Using GFN1-xTB in tblite, we look for the biaxial strain in the (001) plane that brings the mean nearest-neighbour distance of Si2GeSn (P-4m2) to 2.4799 Å, within 0.0020 Å. The set of possible runs is fixed: -2, -1, 0, +1 and +2 %.

The first run, at -1 %, gives 2.4888 Å. The value so far is too high. Since stretching a crystal usually moves its atoms apart, the next run moves to -2 %, which gives 2.4810 Å. That is close enough to the target of 2.4799 Å, and the search stops after two runs.